Target: minimum optical phonon frequency of WMo (Cmme) equal to 109 cm⁻¹, tolerance 1 cm⁻¹. Variable: biaxial strain in the (010) plane. Method: MACE-MPA-0. Program: MACE. Runs are available only at the following settings: -2, -1, 0, +1 and +2 %.

Starting at +2 %, the result is 89 cm⁻¹. First run: boundary setting, value too low. Consequently only one direction is open. The next run, with +1 %, returns 96 cm⁻¹. Assuming a linear dependence between the last two runs gives -0.9 %. The closest setting available, -1 %, yields 109 cm⁻¹. The tolerance is met. No further runs are made.

All runs described above are listed below in order of execution.

| strain (%) | min. optical phonon at Γ (cm⁻¹) |
|---|---|
| 2 | 89 |
| 1 | 96 |
| -1 | 109 |